# The biaxial strain in the (001) plane needed for a set volume per atom of LiI (rock salt)

Goal: the biaxial strain in the (001) plane at which LiI (rock salt) has a volume per atom of 25.193 Å³, within 0.050 Å³. Calculations with PBEsol in Quantum ESPRESSO. Choice of setting is restricted to -1.5, -0.75, 0, +0.75 and +1.5 %.

Run 1, at -0.75 %, gives 25.435 Å³. The value is too high. Since stretching a crystal usually gives it more volume, the next setting is -1.5 %, which gives 25.167 Å³. This is within tolerance, and the search ends after two runs.